Task: which of 13 crystals of three elements has a maximum zone-centre phonon frequency without LO shift of 393.75 cm⁻¹, within 20.00 cm⁻¹? We calculate the maximum zone-centre phonon frequency without LO shift with LDA in SIESTA, one candidate at a time.

For each candidate, the volume per atom is known from earlier work. Here are the values.

| candidate | volume per atom (Å³) |
|---|---|
| Al2CoRh (Heusler) | 11.98 |
| Zn2TeSe (P3m1) | 25.09 |
| CuAgBr2 (P3m1) | 24.10 |
| TaSnSe4 (P2/m) | 23.88 |
| LiNbO3 (cubic perovskite) | 11.96 |
| Li2CuPb (F-43m) | 15.57 |
| Mg3Te2Se (Imm2) | 30.54 |
| ZnHgO2 (R3m) | 13.56 |
| ZrMoN2 (P-3m1) | 10.73 |
| Nb2AlC (P6_3/mmc) | 14.11 |
| Al2HgS4 (spinel) | 19.04 |
| MgSiAs2 (I-42d) | 23.01 |
| MgSn3O4 (Pmm2) | 16.90 |

Which candidate comes next? For crystals of three elements, earlier results help. A larger volume per atom there mostly means a lower maximum zone-centre phonon frequency without LO shift. The search begins with LiNbO3, which gives 598.13 cm⁻¹. The value is above the target. So the next crystal should have a larger volume per atom. Al2HgS4 has 19.04 Å³, and it gives 455.48 cm⁻¹. A straight line through the last two results puts the target at a volume per atom of about 22.10 Å³. Of the crystals left, MgSiAs2 comes nearest, with 23.01 Å³. It gives 395.48 cm⁻¹. This is the crystal we were looking for.